Which of 11 tantalum-doped crystals has a maximum gap near the Fermi level of 3.835 eV, within 0.100 eV? Candidates are calculated one at a time, using PBEsol in Quantum ESPRESSO. Known values of the change in volume per atom, from earlier calculations, are as follows:

| candidate | crystal structure | defect | change in volume (%) |
|---|---|---|---|
| WO3 | P4/nmm | Ta-doped, −1% biaxial strain in the (001) plane, cell of 32 atoms | 0.3 |
| TiSnPb2O6 | P4mm | Ta-doped, cell of 40 atoms | 0.4 |
| TiSiC2 | P6_3mc | Ta-doped, cell of 32 atoms | 0.6 |
| Sr2HfTiO6 | I4/m | Ta-doped, cell of 40 atoms | -0.4 |
| Zr3HfO8 | I-42m | Ta-doped, cell of 24 atoms | -0.5 |
| SrTiO3 | cubic perovskite | Ta-doped, cell of 40 atoms | 1.4 |
| HfSnO4 | Cmmm | Ta-doped, −0.8% biaxial strain in the (010) plane, cell of 24 atoms | -0.2 |
| MgMoO4 | P2/c | Ta-doped, cell of 24 atoms | 1.4 |
| TiSi2C3 | P3m1 | Ta-doped, cell of 48 atoms | 0.5 |
| HfO2 | P4_2/nmc | Ta-doped, cell of 24 atoms | -0.6 |
| ZrO2 | P4_2/nmc | Ta-doped, cell of 24 atoms | -0.7 |

The choice is guided by earlier results for tantalum-doped crystals. There, a larger change in volume per atom usually means a smaller maximum gap near the Fermi level. The search starts with Ta-doped WO3. The result is 0.894 eV. The value lies below the target. A candidate with a smaller change in volume per atom is needed. Ta-doped ZrO2, at -0.7 %, gives 3.862 eV. This crystal meets the target of 3.835 eV. The search stops.